This memo describes a search among 12 crystals that contain gallium for one with a minimum direct gap of 4.275 eV, within 0.200 eV. Candidates are calculated one by one with HSE06 in PySCF 2.15.1. The geometries were taken from an earlier relaxation with r2SCAN.

The mean atomic mass of each candidate is already known and is listed below.

| candidate | mean atomic mass (u) |
|---|---|
| Ga2In2AsP3 (Pm) | 67 |
| GaAl3N4 (P-4m2) | 26 |
| ScGa2BN4 (P3m1) | 31 |
| GaIn3N4 (Pm) | 59 |
| GaInSb2 (P-4m2) | 107 |
| GaInP2 (P-4m2) | 62 |
| AlGa2BN4 (Pm) | 29 |
| YScGaN3 (P3m1) | 41 |
| ScGaN2 (P3m1) | 36 |
| GaIn3As2P2 (Pmm2) | 78 |
| GaInAs2 (P-4m2) | 84 |
| LiGaSi (half-Heusler) | 35 |

The selection relies on a trend seen in earlier results for crystals that contain gallium: those with a higher mean atomic mass mostly have a smaller minimum direct gap. The first candidate is LiGaSi, whose minimum direct gap comes out as 1.808 eV. The result lies below the target, so GaAl3N4 is taken next because of its lower mean atomic mass of 26 u. It gives 4.609 eV. A linear estimate from the last two results places the target near a mean atomic mass of 27 u. The closest remaining candidate is AlGa2BN4, at 29 u. Its result is 4.184 eV. This is the crystal in question, and no further candidates are examined.